## Screening crystals that contain magnesium by longitudinal speed of sound

I searched 11 crystals that contain magnesium for a longitudinal speed of sound of 7.34 km/s, allowing 0.10 km/s either way, calculating one candidate at a time with MACE-MPA-0 in MACE. Here are the candidates with their volume per atom, as found in earlier calculations:

```
candidate       structure  volume per atom (Å³)
Mg7ZnSe8             Cmmm                  20.7
Mg2Co3Cu3C2         P-4m2                  11.2
MgGe2O5               P-1                  10.5
Mg3Zn3Al3GaO12         Cm                  11.0
Mg6CdTe5Se2           R3m                  32.5
MgB2               P6/mmm                   9.5
Mg2ZnHgTe3Se         Aem2                  32.2
Mg2ZnCdW4O16           C2                  12.0
MgCd3Cu8            P-4m2                  14.8
Mg3Si2GeN6           P31m                  11.5
SrLi8MgB4O12         P2/m                  10.2
```

The choice of candidates follows earlier results for crystals that contain magnesium: there, those whose volume per atom is larger mostly have a longitudinal speed of sound that is lower.

1. I started with Mg7ZnSe8, whose longitudinal speed of sound came out as 5.16 km/s.
2. To bring the value up, I turned to a crystal with a smaller volume per atom. That was Mg2ZnCdW4O16, at 12.0 Å³, which gave 5.22 km/s.
3. Too low. I picked MgB2 next, with a smaller volume per atom of 9.5 Å³, and obtained 10.76 km/s.
4. The last two results place the target at a volume per atom of about 11.0 Å³ on a straight line. Nearest among the remaining crystals is Mg3Zn3Al3GaO12 (11.0 Å³), which gave 7.29 km/s.

The value is close enough to 7.34 km/s, so this crystal is the one I wanted, found after four runs.